**Reaching a target elastic constant C33 in ScAl3O6 (R3) by adjusting the share of Al replaced by In**

The target is an elastic constant C33 of 218.6 GPa for ScAl3O6 (R3), with a tolerance of 7.0 GPa. Runs with PBEsol in VASP are made at different values of the share of Al replaced by In until it is met. Calculations are available only at 0, 33.3, 66.7 and 100 %.

The search begins at 0 %, which yields 355.3 GPa. The opening run, at an outermost setting, returned a value above the target. All remaining candidates lie on one side of it. The search continues with 66.7 %, which gives 247.7 GPa.

The last two runs define a straight line that meets the target at roughly 85 %. The setting 100 % lies closest to this. It gives 219.1 GPa. This lies within the tolerance of the target, and the search ends.